Finding the biaxial strain in the (001) plane that gives AlP (zinc blende) a chosen minimum direct gap

Question: at which biaxial strain in the (001) plane does the minimum direct gap of AlP (zinc blende) reach 3.07 eV, within 0.02 eV? Calculations with LDA in PySCF 2.15.1 answer it. Structures had been relaxed with PBEsol before these calculations. Only the settings -1, 0, +1 and +2 % are available for runs.

A first run at +2 % yields 2.75 eV. The value from the first run, taken at an end of the range, is too low. This leaves the settings on one side only, and +1 % comes next, giving 2.89 eV.

By a straight line through the last two points, the target lies at about -0.3 %. 0 % is nearest and gives 3.04 eV. The step helped but did not reach the target. A run further on, at -1 %, yields 3.08 eV. The target 3.07 eV is met within the tolerance, and the search ends.